For Al5InAs4P2 (Pmm2), which biaxial strain in the (010) plane brings the strain normal to the plane to -0.714 %, give or take 0.100 %? We find out by running PET-OMat-S in UPET. Only the settings -2.4, -1.2, +1.2 and +2.4 % can actually be computed here.

At -1.2 %, the first result is 0.765 %. The current value is too high. From physics, a crystal that is stretched in a plane usually gets thinner across it, so the search moves on to +1.2 %. The result is -0.682 %. That meets the target, so we stop after two runs.